Screening crystals with the fluorite structure for a chosen density of states near the Fermi level

Which of 8 crystals with the fluorite structure has a density of states near the Fermi level of 1.853 states/eV per atom, within 0.070 states/eV per atom? The search answers this by calculating one candidate at a time with rev-vdW-DF2 in CP2K. For each candidate, the volume per atom is already known from previous calculations. The table collects these values.

```
candidate  volume per atom (Å³)
ScCl2                      21.1
ScI2                       33.0
CoSi2                      12.8
SnO2                       11.7
TiH2                        7.1
PtGe2                      19.0
ScBr2                      25.7
LaH2                       15.0
```

Within crystals with the fluorite structure, the density of states near the Fermi level is mostly higher where the volume per atom is larger. This rule from earlier results directs the search.

Candidate 1 is CoSi2, with a density of states near the Fermi level of 0.352 states/eV per atom. Too low a value calls for a larger volume per atom. The next candidate is ScBr2, at 25.7 Å³. The result is 1.992 states/eV per atom. This is above the target. The next crystal is ScCl2, whose volume per atom of 21.1 Å³ is smaller. It gives 1.872 states/eV per atom. The result matches the target of 1.853 states/eV per atom within the tolerance. The search ends with this crystal.